The pressure giving a lattice parameter a of 7.413 Å ± 0.005 Å for LuAl2BiO6 (Fm-3m) is sought. Runs are made with MACE-MPA-0 in MACE. Runs are possible only at the following settings: 0, 3, 6 and 9 GPa.

At 0 GPa, 7.481 Å is obtained. Result so far: too high. It is known that pressure usually shortens the lattice parameters. Accordingly, 3 GPa was run next and gave 7.445 Å. By a straight line through the two latest results, the target lies at about 5.7 GPa. The run at 6 GPa, nearest to it, gives 7.411 Å. This meets the target of 7.413 Å within the tolerance. No further runs were made.